Choosing the biaxial strain in the (010) plane that gives TaVO5 (Pmn2_1) a target density

Here is a search problem. For TaVO5 (Pmn2_1), at which biaxial strain in the (010) plane does the density come to 5.50 g/cm³ within 0.01 g/cm³? The runs use PBE in the unnamed code. The available settings are limited to -0.8, 0, +0.8 and +1.6 %.

Run one is at +1.6 % and yields 5.47 g/cm³. So far the result is too low. Here it helps that stretching a crystal usually lowers its density. Following that, we move to 0 %, which gives 5.55 g/cm³.

A linear estimate from the last two runs puts the target at roughly +1.00 %. The nearest setting we can use is +0.8 %, which gives 5.51 g/cm³. We are within the tolerance now, and the search stops.